We look for the pressure that gives GeAs2Te2S2 (Imm2) a change in volume per atom of −6.5 %, within 0.3 %. Each run is an r2SCAN calculation in VASP. Runs were possible at a fixed set of settings only. These were 1, 2, 3 and 4 GPa.

The first run is at 2 GPa. It gives −4.6 %. That is too high. One run does not show which way to go, so we try 3 GPa. It gives −6.4 %. The value is within the tolerance. No further runs are needed.